The task is to find the share of As replaced by Te at which BAs (zinc blende) has a lattice parameter a of 4.840 Å, to within 0.002 Å. The lattice parameter a is calculated with PET-OMat-S in UPET. Calculations can only be carried out at the following settings: 0, 3.7, 6.25 and 12.5 %.

The search begins with a run at 0 %, which gives 4.818 Å. Next comes 6.25 %, which gives 4.847 Å. It is chosen because the first run, made at the extreme setting, gave a value that was too low, so only settings on the opposite side are left to try.

The linear estimate from the last two runs is about 4.7 %. The closest setting we can use is 3.7 %, and there the result is 4.835 Å. The settings 3.7 % and 6.25 % are neighbours, and the target of 4.840 Å lies between their results, but neither result is within the tolerance. The closer of the two is 3.7 %, with 4.835 Å. A straight line between the two results reaches the target at about 4.8 %.